At which biaxial strain in its plane does the mean nearest-neighbour distance of ZrHfTiSe6 (single layer) reach 2.581 Å, within 0.001 Å? WC calculations in Quantum ESPRESSO 7.5 are used to find out. Runs are available only at -0.75, 0, +0.75 and +1.5 %.

A first calculation at 0 % yields 2.584 Å. The current value is too high, and stretching a crystal usually moves its atoms apart. This points to -0.75 % as the next setting. It gives 2.581 Å. The result matches the target of 2.581 Å within the tolerance, so the search stops after two runs.